The question considered is which of 14 crystals of space group P-4m2 reaches a volume per atom of 26.497 Å³, with a tolerance of 0.800 Å³. The volume per atom is computed candidate by candidate, with PET-OMAD-S in UPET. The mean atomic mass of each candidate is already known and is listed below.

```
candidate     mean atomic mass (u)
Zn6SeS5                       52.6
HgSnS2                        95.9
Ca6As2Br3Cl3                  52.6
HfTiO4                        48.4
AlInAs2                       72.9
Al2Ga2Sb3P                    73.7
Si5Ge6Pb                      65.3
Na2InAuP2                     70.0
Si2GeSn                       61.9
NaLiHgTe2                     97.1
RbTiCuN2                      45.0
GePb3                        173.6
Cu2IBr                        83.5
B2PN                          16.7
```

The choice of candidate is guided by earlier results for crystals of space group P-4m2: where the mean atomic mass is higher, the volume per atom is mostly larger as well. The first calculation, for AlInAs2, yields 25.409 Å³. Too low, so the search moves to a higher mean atomic mass. Al2Ga2Sb3P, with 73.7 u, gives 26.494 Å³. This crystal is the one that was sought, and the search ends here.